Here the question was which of 11 crystals of space group P312 reaches a shear modulus of 61.23 GPa, to within 8.00 GPa. The candidates were done one after another with PBEsol in the unnamed plane-wave code.

From earlier calculations, the formation energy of each candidate is already known:

```
candidate	formation energy (eV/atom)
VMoN2	-0.9309
TaAl10W	-0.1701
ZrHfMo4N6	-0.9127
KLiMnCl6	-1.3891
SrMnSeO6	-1.7242
KMnAgCl6	-1.0615
GaBiTeO6	-1.4190
MgSnPbBr6	-1.1303
Ta6C2N	-0.7818
SrMnWO6	-2.3582
Al10WMo	-0.2001
```

The choice is guided by earlier results for crystals of space group P312: in those, a higher formation energy mostly came with a higher shear modulus.

Starting with TaAl10W, the calculated shear modulus is 93.22 GPa. Too high, so the next choice is a crystal whose formation energy is lower. That is Al10WMo, at -0.2001 eV/atom, and it comes out at 101.90 GPa. The result for Al10WMo moved away from the target, against the rule of thumb, so the formation energy is not all that counts. The search goes on. Since the result is too high, the next candidate has a lower formation energy. This is Ta6C2N, at -0.7818 eV/atom, and it gives 152.24 GPa. Against expectation, the result for Ta6C2N is further from the target. The formation energy is evidently not the whole story, so the search continues. Since that's too high, we look for a lower formation energy. For GaBiTeO6 the formation energy is -1.4190 eV/atom, and the result is 64.45 GPa. This is close enough to the target of 61.23 GPa, so the search ends here, after four runs.